This section looks for the strain along [001] under uniaxial stress at which LaNi2Ge2 (I4/mmm) has a volume per atom of 17.49 Å³. A deviation of 0.01 Å³ is allowed. The calculations use PET-OMat-S in UPET. We were limited to runs at -1, -0.5, 0, +0.5 and +1 %.

At 0 %, the first run gives 17.52 Å³.

So far the result is too high. Since stretching a crystal usually gives it more volume, the next setting should be −1 %. The run with −1 % gives 17.49 Å³.

The target of 17.49 Å³ is met within the tolerance. The search took two runs.